The task is to find which of 13 crystals of three elements has a band gap of 5.201 eV, within 0.200 eV. The band gap is calculated for one candidate at a time, with HSE06 in VASP. All structures had been relaxed with r2SCAN before the properties were calculated with a different method.

The following list gives the known mean atomic mass for all candidates.

```
candidate  structure  mean atomic mass (u)
K2IBr         P4/mmm                    71
CuInS2          P3m1                    61
Cd3Te2Se      I4/mmm                   112
Cd2SnO4         Imma                    58
Zn3SeS2         P3m1                    57
In8P7N          P3m1                    72
AgGaS2         I-42d                    60
Al7InN8        P-3m1                    26
VInO3            R3c                    43
CuGeP2         I-42d                    50
SrCaSb        I4/mmm                    83
ZrTi3O8           Pm                    30
YScN2           C2/m                    40
```

Among crystals of three elements, a higher mean atomic mass has mostly gone together with a smaller band gap in earlier results. This trend, which we apply only within crystals of three elements, guides our choice.

The search starts with YScN2, for which the result is 1.019 eV.

As this falls short, the next choice is Al7InN8, whose mean atomic mass of 26 u is lower, and its result is 5.182 eV.

The search is thus finished after two runs, since this crystal is the one we set out to find.